# AlB5N6 (Cm): adjusting biaxial strain in the (001) plane to reach a required volume per atom

Problem: determine the biaxial strain in the (001) plane that gives AlB5N6 (Cm) a volume per atom of 6.73 Å³ ± 0.02 Å³. Method: MACE-MPA-0, as run in MACE. Runs can be carried out at 0, +0.8, +1.6 and +2.4 %, and at no other setting.

We begin at 0 %, which yields 6.61 Å³. Result so far: too low. Physical basis for the next step: stretching a crystal usually gives it more volume. Next setting: +1.6 %, giving 6.78 Å³.

From a linear estimate based on the last two runs, the target should be reached at roughly +1.13 %. The nearest available setting is +0.8 %, so the next run is made there. It gives 6.70 Å³. Results for the neighbouring settings +0.8 % and +1.6 % enclose the target of 6.73 Å³, but no available setting lies within the tolerance. The best result is that of +0.8 %: 6.70 Å³. A linear estimate places the target at about +1.10 %.